The biaxial strain in the (001) plane at which BN (zinc blende) attains a given density

The task is to find the biaxial strain in the (001) plane that brings the density of BN (zinc blende) to 3.455 g/cm³, within 0.004 g/cm³, with PBEsol calculations in Quantum ESPRESSO. No settings other than -0.5, 0, +0.5 and +1 % were accessible to the calculations.

At 0 %, the first run yields 3.511 g/cm³.

It is known that stretching a crystal usually lowers its density. As the current value is too high, the next run uses +1 % and gives 3.458 g/cm³.

This is close enough to the target, and two runs suffice.